We wish to identify which of 11 crystals that contain molybdenum comes within 0.03 eV of a minimum direct gap of 0.87 eV. Each candidate is calculated separately in CP2K 2026.2 with rev-vdW-DF2. Earlier calculations have already given the volume per atom of every candidate. These values are collected in the following table.

| candidate | structure | volume per atom (Å³) |
|---|---|---|
| Mo4Te7S | Cm | 25.5 |
| WMo3Te8 | Pmm2 | 26.4 |
| WMoS4 | P-6m2 | 17.9 |
| Mo4TeSe4S3 | Pm | 20.6 |
| WMoTeSe3 | P3m1 | 22.4 |
| WMoTeS3 | P3m1 | 19.9 |
| W2Mo2SeS7 | Pm | 18.5 |
| WMoTe3S | P3m1 | 24.0 |
| WMo3Se8 | P-6m2 | 20.9 |
| WMoSe2S2 | R3m | 19.4 |
| Mo4Se5S3 | P3m1 | 19.9 |

Among crystals that contain molybdenum, a larger volume per atom has mostly gone together with a smaller minimum direct gap in earlier results. This helps us decide which candidate to try next.

For the first run we choose WMo3Se8, and obtain 1.28 eV.

We are above the target, so we look for a larger volume per atom. The choice falls on WMoTe3S (P3m1), with 24.0 Å³, which gives 0.38 eV.

The last two results define a straight line, which reaches the target at a volume per atom of approximately 22.3 Å³. The remaining candidate nearest to this is WMoTeSe3, with 22.4 Å³, and it gives 0.73 eV.

After three runs, the search can be brought to a close. The results so far, read together with the guiding rule, place the volume per atom of the wanted crystal between 20.9 Å³ and 22.4 Å³. None of the candidates not yet tried lies in this interval. The nearest value obtained was that of WMoTeSe3, at 0.73 eV.